Tuning the density of TiN (rock salt) by share of Ti replaced by Hf

At which share of Ti replaced by Hf does the density of TiN (rock salt) come to 12.4 g/cm³, within 0.4 g/cm³? Calculations with PET-OMAD-S, run in UPET, are used to settle this. Runs are possible only at the following settings: 0, 25, 50, 75 and 100 %.

At 100 %, the starting point, the result is 14.1 g/cm³.

With the starting setting at the edge of what is available and its result above the target, the search can only proceed in one direction. It moves to 75 %, where the calculation returns 12.2 g/cm³.

Since the result falls inside the tolerance, the search is complete after two runs.

An interpolation between the calculated points places the exact value of 12.4 g/cm³ at about 77.6 %.